## The minimum direct gap of BaLiBi (P-62m) as a function of strain along [0001] under uniaxial stress

Goal: a minimum direct gap of 0.467 eV for BaLiBi (P-62m), within 0.007 eV, by choice of strain along [0001] under uniaxial stress. The runs are done with PBE in GPAW 26.7.0. The calculations can be set up for the following settings and no others: -1, 0, +1 and +2 %.

We start at 0 % and obtain 0.520 eV.

Since the value is too high and the direction is unknown, we try -1 %. This gives 0.469 eV. This meets the target of 0.467 eV within the tolerance, and the search stops.